Determination of the biaxial strain in the (11-20) plane at which Co3Ni4Ge4 (P3m1) attains a specified volume per atom

For Co3Ni4Ge4 (P3m1), runs with PET-OMat-S in UPET were used to locate the biaxial strain in the (11-20) plane that gives a volume per atom of 12.315 Å³ ± 0.010 Å³. Calculations are available only at the following settings: -1, -0.5, 0, +0.5 and +1 %.

Starting at 0 %, the value obtained is 12.371 Å³.
As stretching a crystal usually gives it more volume, and the value obtained so far was too high, the search continued with −1 %. The result was 12.245 Å³.
A straight line through the last two runs reaches the target at about −0.44 %. The nearest available setting is −0.5 %, which gives 12.308 Å³.
The search is complete. The setting −0.5 % gives 12.308 Å³, within the tolerance.